### Searching crystals that contain beryllium for a target longitudinal speed of sound

The task is to find, among 11 crystals that contain beryllium, one with a longitudinal speed of sound of 3.927 km/s, to within 0.200 km/s. Each candidate is calculated separately with PET-OMAD-S in UPET 0.3.1.

Before the search begins, the mean atomic mass is already available for every candidate, as shown below.

| candidate | structure | mean atomic mass (u) |
|---|---|---|
| BeCl2 | P3_121 | 27 |
| ZrBe5 | P6/mmm | 23 |
| BeRh | CsCl type | 56 |
| Be3Cu | C2/m | 23 |
| Be2TeS | P-4m2 | 44 |
| BeS | wurtzite | 21 |
| BeH2 | P3_121 | 4 |
| Zn3BeTe4 | P-43m | 89 |
| Be2GeSnP4 | I-4 | 42 |
| ZnBeCdTe3 | P3m1 | 95 |
| BeAg2SnSe4 | I-42m | 82 |

To choose among the candidates, we use what earlier results for crystals that contain beryllium show: a higher mean atomic mass mostly comes with a lower longitudinal speed of sound.

1. The search starts with Be2TeS, which gives 5.789 km/s.
2. Because this is too high, we try BeAg2SnSe4, which has a higher mean atomic mass (82 u), and obtain 3.739 km/s.

That is within the tolerance of the target, and this crystal is the one we wanted.